Matching a chosen gap between filled and empty levels within a set of rubidium-doped crystals that contain oxygen

We want to find, among 9 rubidium-doped crystals that contain oxygen, one with a gap between filled and empty levels of 2.8 eV give or take 0.2 eV. Each candidate is calculated in turn using VASP with PBEsol. Each candidate's change in volume per atom is known from previous calculations and is listed below.

```
candidate  crystal structure                      defect  change in volume (%)
BaSrNiWO6              F-43m  Rb-doped, cell of 40 atoms                -1.214
Ba2ZrPbO6              Fm-3m  Rb-doped, cell of 40 atoms                 0.313
K3GaO3                  C2/m  Rb-doped, cell of 28 atoms                 1.047
KBe2BO3F2                R32  Rb-doped, cell of 36 atoms                 1.802
Ba2ZnTeO6              Fm-3m  Rb-doped, cell of 30 atoms                 0.271
Ba2TiPbO6              Fm-3m  Rb-doped, cell of 30 atoms                 0.248
KBrO3                    R3m  Rb-doped, cell of 35 atoms                 0.781
K3NaS2O8               P-3m1  Rb-doped, cell of 42 atoms                 1.190
K3TaO8                 I-42m  Rb-doped, cell of 24 atoms                 2.272
```

In earlier results for rubidium-doped crystals that contain oxygen, the gap between filled and empty levels was mostly larger where the change in volume per atom was larger. We use that to pick the next candidate. First up is Rb-doped KBe2BO3F2. The calculation gives a gap between filled and empty levels of 6.1 eV. We need to come down, so we try Rb-doped Ba2ZrPbO6, whose change in volume per atom of 0.313 % is smaller. The calculation gives 0.0 eV. A linear estimate from the last two results points to a change in volume per atom of roughly 0.996 %. We take Rb-doped K3GaO3, at 1.047 % the nearest one left, and obtain 2.7 eV. Since the value is within the tolerance, this is the crystal the search was meant to find.